Using GPAW with RPBE, the effective electron mass is calculated for one candidate at a time, to find which of 12 crystals that contain germanium has a value of 0.274 mₑ, within 0.010 mₑ. For the relaxation of the crystal structures, PBE was used, a different method from the one behind these values.

From previous calculations, the band gap is known for all of the candidates. These values are collected in the table.

```
candidate,structure,band gap (eV)
Si2GeSnO8,Pmmm,1.6
HfSiGe2N4O2,P1,3.0
SiGeO4,Pmn2_1,2.6
Si5GeSnC5,R3,1.6
Ge8Sn4Te8SeS3,P3m1,0.6
Li2Ga2SiGe3O12,P1,3.2
TiGeO4,Pmn2_1,1.6
ZrGeO4,Pmn2_1,1.8
Mg2SiGeO6,R3,4.5
Ge8Sn4Te8Se3S,P3m1,0.6
GeSnO3,Amm2,1.1
Li2Sc2SiGe3O12,P1,4.0
```

Among crystals that contain germanium, a larger band gap has mostly been found together with a larger effective electron mass in earlier results, so this helped decide which candidate to try next.

For the first candidate, SiGeO4, the calculated effective electron mass is 0.350 mₑ.

The result lies above the target, so Si2GeSnO8 is tried next, as its band gap is smaller (1.6 eV). It gives 0.275 mₑ.

With this value inside the tolerance, this crystal is the one that was looked for.